# Finding the isotropic strain that gives TiAl (P4/mmm) a chosen volume per atom

For TiAl (P4/mmm), the question is which isotropic strain brings the volume per atom to 15.25 Å³ within 0.20 Å³. Calculations with r2SCAN in the unnamed code were used to find out. For this part of the report, the only settings that could be modelled were -1.89, 0, +0.81, +1.07 and +5.2 %.

The search began with a run at 0 %, giving 16.06 Å³.

It is known that a stretched lattice has more volume per atom. As the result up to this point was too high, this pointed towards −1.89 %, which gave 15.16 Å³.

As this falls within the tolerance, no further runs were needed.

An interpolation between the runs suggests that exactly 15.25 Å³ corresponds to about −1.701 %.